Finding the pressure that gives HfVSi4 (Amm2) a target lattice parameter b

Which pressure brings the lattice parameter b of HfVSi4 (Amm2) to 3.4348 Å, within 0.0080 Å? The answer is sought with SevenNet-0 in SevenNet. Calculations are available only at the following settings: 0, 5, 10 and 20 GPa.

Starting at 5 GPa, the run gives 3.5326 Å. So far the result is too high. It is known that pressure usually shortens the lattice parameters. The search therefore continues with 20 GPa and obtains 3.4404 Å. With this value inside the tolerance, no further runs are needed.